The mean nearest-neighbour distance of MgZn2O3 (P3m1) depends on the thickness of a film with (11-20) faces. We seek the setting that gives 1.888 Å, within 0.002 Å, using calculations with PET-OMAD-S in UPET. The admissible settings for a run are 4.8, 6.4, 8 and 9.6 Å. No other values can be treated.

Starting at 9.6 Å, we obtain 1.924 Å. The first run was made at the extreme setting, and the value obtained is too high. Only settings on one side remain, so 6.4 Å is taken next. It gives 1.901 Å. We have moved the right way but have not yet gone far enough. A run at 4.8 Å gives 1.889 Å. This lies within the tolerance of the target, and the search ends here after three runs.